### Band gap of Sn3SeS5 (P3m1) as a function of biaxial strain in the (0001) plane

We search for the biaxial strain in the (0001) plane that brings the band gap of Sn3SeS5 (P3m1) to 0.732 eV. The tolerance is 0.010 eV. All runs use PBE+D3(BJ) in GPAW. The settings available for runs are -2.25, -1.5, -0.75 and 0 %, and no others.

We start at -2.25 %. The result is 0.573 eV. The first run at an extreme setting gave a value that was too low. This leaves settings on one side only. We therefore try -0.75 %. The result is 0.725 eV. This falls within the tolerance of the target value, 0.732 eV. The search ends after two runs.